The search described here concerns the pressure at which the isotopically pure lattice thermal conductivity at 300 K of CaZn2P2 (P-3m1) attains 11.95 W/(m K), allowing a deviation of 0.30 W/(m K). It relies on calculations with PBEsol, run in GPAW 26.7.0. Results can be obtained at 0, 5, 10 and 20 GPa, and at no other settings.

The starting point is 0 GPa, which gives 7.20 W/(m K). Because the initial run employed an extreme setting and its result fell short of the target, the search can continue in one direction only. The setting 5 GPa is taken next and yields 10.07 W/(m K).

According to a linear estimate from the last two runs, the target lies at about 8.3 GPa. The calculation is carried out at 10 GPa, the nearest available setting, and produces 12.02 W/(m K). The result is therefore close enough to the target of 11.95 W/(m K), and the search ends after three runs.